The aim is the biaxial strain in the (0001) plane at which Si5Sn7 (P3m1) has a density of 4.92 g/cm³ (tolerance 0.01 g/cm³). Runs were done with PET-OMAD-S in UPET 0.3.1. There are no runs outside -3, -2, -1 and 0 %, so intermediate settings cannot be checked.

Starting at 0 % gives 4.79 g/cm³.
The last value is too low, and stretching a crystal usually lowers its density. The next setting is therefore -2 %, with a result of 4.92 g/cm³.
That is close enough to 4.92 g/cm³ to be within the tolerance, so no further runs are needed.